**Finding the biaxial strain in the (001) plane that gives Si3Ge2 (C2/m) the wanted volume per atom**

This search concerns Si3Ge2 (C2/m). We want the biaxial strain in the (001) plane at which its volume per atom is 21.28 Å³, within 0.06 Å³. All runs use PET-OMAD-S in UPET. You can run the calculation at -2.4, -1.2, 0, +1.2 and +2.4 %, but at no other setting.

The first run is at 0 %. It gives 20.97 Å³. The value so far is too low. Since stretching a crystal usually gives it more volume, we move to +1.2 %. It gives 21.26 Å³. The result is within the tolerance. The search is done.